Calculations with VASP, using SCAN, are employed to determine the share of N replaced by C at which the volume per atom of HfN (rock salt) equals 11.330 Å³ to within 0.050 Å³. Calculations are, however, available only at 0, 25, 50, 75 and 100 %, so the answer must be drawn from these settings alone.

The first run, at 100 %, gives 12.268 Å³. 50 % is taken next, because the first run, made at the outermost setting, returned a value that was too high and so left only one direction open. The value at 50 % is 11.801 Å³. Since the previous step fell short, the setting is advanced to 25 %, where the result is 11.570 Å³. The change was in the right sense but too small, and 0 %, beyond the last setting, is tried next. This yields 11.351 Å³. With the target met to within the tolerance, nothing further is required.